**Search over share of Sn replaced by Pb for a wanted density of SnTe (rock salt)**

It was to be found at which share of Sn replaced by Pb the density of SnTe (rock salt) comes to 7.441 g/cm³, within 0.080 g/cm³. For this, calculations were run with PBE in the unnamed code. Calculations are restricted to the settings 0, 25, 50, 75 and 100 %, and no others can be run.

At 100 %, the first run gave 7.846 g/cm³.

Since the first run already used an extreme setting and its value came out too high, the search could only continue in one direction. The next run was made at 75 %, which gave 7.454 g/cm³. The tolerance is met by this value, so the search was concluded.